## Which of the crystals that contain tantalum has the wanted density

The search covers 9 crystals that contain tantalum, looking for a density of 15.2 g/cm³ give or take 0.2 g/cm³. Each candidate is calculated in turn, with PBEsol in VASP 6.6.1.

The table lists the mean atomic mass of each candidate, which is already known.

| candidate | structure | mean atomic mass (u) |
|---|---|---|
| TiTa | Pmm2 | 114.41 |
| NaLiTa2S6 | Amm2 | 58.42 |
| TiTaAlC | P-3m1 | 66.95 |
| TaNb3V2C3 | Cm | 66.40 |
| ScTa2AlO8 | P1 | 46.82 |
| HfTaN2 | P3m1 | 96.86 |
| Ta2VSiC2 | I4mm | 77.49 |
| YTaW4 | F-43m | 167.54 |
| HfTa3Si4 | Pmmn | 104.21 |

In earlier results for crystals that contain tantalum, the density was mostly higher where the mean atomic mass was higher. This rule, limited to crystals that contain tantalum, informs the selection.

For HfTaN2, the first candidate, the density is 11.8 g/cm³.

The result falls short. Choosing a higher mean atomic mass leads to TiTa (114.41 u), which gives 11.1 g/cm³.

This breaks the rule of thumb, as TiTa lies further from the target. Mean atomic mass is not everything, so the search carries on. Since the value is too low, YTaW4 is chosen for its higher mean atomic mass of 167.54 u. Its result is 15.3 g/cm³.

This is the crystal in question, and the search ends.